Calculations with LDA in GPAW are used to identify, among 9 crystals of space group F-43m, a crystal with a net spin moment per atom of 1.26 μB, within 0.05 μB. Candidates are taken one at a time. Values of density of states near the Fermi level from earlier calculations are available for all candidates and are given below.

```
candidate  DOS within 0.2 eV of the Fermi level (states/eV per atom)
MnCoRhGe                                                       0.406
MnCoIrGe                                                       0.370
FeCoRhSi                                                       1.401
Fe2CoGe                                                        0.543
TaMnAlPt                                                       0.926
TaMnAlRu                                                       0.884
FeCoIrSi                                                       1.258
CuAgRhRu                                                       1.631
MnFeCoSi                                                       0.954
```

Previous results for crystals of space group F-43m show density of states near the Fermi level and net spin moment per atom varying in opposite directions in most cases, those with a higher density of states near the Fermi level having a smaller net spin moment per atom. This was used to direct the search.

Starting with FeCoIrSi, the calculated value is 1.09 μB. The result lies below the target, so MnFeCoSi, whose density of states near the Fermi level is lower at 0.954 states/eV per atom, is calculated next. It yields 0.92 μB. MnFeCoSi does not follow the rule of thumb, as its result lies further from the target. Factors other than the density of states near the Fermi level thus contribute. The search proceeds. To raise the result, a candidate with a lower density of states near the Fermi level is selected: TaMnAlRu (0.884 states/eV per atom), giving 0.20 μB. Contrary to the rule of thumb, TaMnAlRu gives a value further from the target. The density of states near the Fermi level is therefore not the sole factor, and the search goes on. To raise the result, a candidate with a lower density of states near the Fermi level is selected: MnCoRhGe (0.406 states/eV per atom), giving 1.24 μB. Its value lies within the tolerance, and it is thus the crystal sought.